Our question: which of 16 crystals of space group Pmm2 has a maximum zone-centre phonon frequency without LO shift of 167.90 cm⁻¹, within 30.00 cm⁻¹? We calculate the maximum zone-centre phonon frequency without LO shift for one candidate at a time, with MACE-MPA-0 in MACE 0.3.16.

From earlier calculations, we have the following values of mean nearest-neighbour distance.

| candidate | mean nearest-neighbour distance (Å) |
|---|---|
| NaLiTa2O6 | 2.0099 |
| Al3BSb2As2 | 2.4405 |
| Ba2NbBiO6 | 2.1565 |
| NbPb2SbO6 | 2.0592 |
| YGaIn2As4 | 2.7857 |
| K2NbSbO6 | 2.1538 |
| FeCuRe2 | 2.6253 |
| TaNbCo5Ru | 2.5889 |
| ZrTiTa2Si4 | 2.6199 |
| CaZr2PbO6 | 2.1253 |
| ZrHfTi2Si4 | 2.6303 |
| CoPtAsP | 2.3919 |
| LiNb2AlO6 | 1.9053 |
| RbYTeO | 2.5874 |
| BaZr2SnO6 | 2.1877 |
| Cu5AgSn2 | 2.6708 |

Here a rule from crystals of space group Pmm2 helps. As the mean nearest-neighbour distance goes up, the maximum zone-centre phonon frequency without LO shift mostly goes down in these crystals. We choose accordingly.

Our first calculation is for CaZr2PbO6. It gives 712.81 cm⁻¹. Too high, so the next pick has a larger mean nearest-neighbour distance. That is Cu5AgSn2, at 2.6708 Å, and it comes out at 187.04 cm⁻¹. So this is the crystal that matches the target of 167.90 cm⁻¹. The search ends.